Among 13 films that contain molybdenum, one with a density of states near the Fermi level of 0.308 states/eV per atom, within 0.020 states/eV per atom, is sought. Candidates are calculated one at a time with PBEsol in Quantum ESPRESSO 7.5.

The mean nearest-neighbour distance of the candidates, taken from earlier calculations, is listed below.

| candidate | crystal structure | film | mean nearest-neighbour distance (Å) |
|---|---|---|---|
| Ti3MoN2(010) | Imm2 | 8.3 Å | 2.005 |
| MoO2(001) | Fd-3m | 4.1 Å | 1.937 |
| MoN(11-20) | WC type | 10.0 Å | 2.116 |
| CrMo(010) | – | 11 Å, Cr at the surface | 2.507 |
| W2Mo3(100) | C2/m | 19.2 Å | 2.644 |
| WMoN2(11-20) | P-6m2 | 8.5 Å | 2.104 |
| ZrMoP2(11-20) | P-6m2 | 6.6 Å | 2.429 |
| CoRuMoB4(001) | – | 12 Å, Ru at the surface | 1.955 |
| TiMo3CN(010) | Imm2 | 4.2 Å | 2.083 |
| NbWMo2(010) | Cmmm | 4.5 Å | 2.562 |
| Ti3MoCN(010) | Imm2 | 6.3 Å | 2.018 |
| Hf2Mo2CN(100) | Cmmm | 10.4 Å | 2.113 |
| Ti2AlMo(110) | Heusler | 8.9 Å | 2.642 |

The choice is guided by earlier results for films that contain molybdenum: where the mean nearest-neighbour distance is larger, the density of states near the Fermi level is mostly higher as well.

The first result, for CrMo(010), is 0.953 states/eV per atom. The value is too high, so MoO2(001) is tried next for its smaller mean nearest-neighbour distance of 1.937 Å. It gives 0.319 states/eV per atom. The search therefore ends here with the crystal sought.